Search for the biaxial strain in the (11-20) plane that gives MoSe2 (P6_3/mmc) the wanted density

The aim is to find the biaxial strain in the (11-20) plane at which MoSe2 (P6_3/mmc) has a density of 7.52 g/cm³ (within 0.04 g/cm³), using LDA calculations carried out with SIESTA. At -3, -1.5, 0, +1.5 and +3 %, and at no other setting, runs could be performed.

Starting at 0 %, the calculation yields 7.15 g/cm³.

Given that stretching a crystal usually lowers its density, and that the value so far is too low, the next setting is −3 %. It gives 7.51 g/cm³. Since this is within the tolerance, no further runs are needed, and the search is complete after two runs.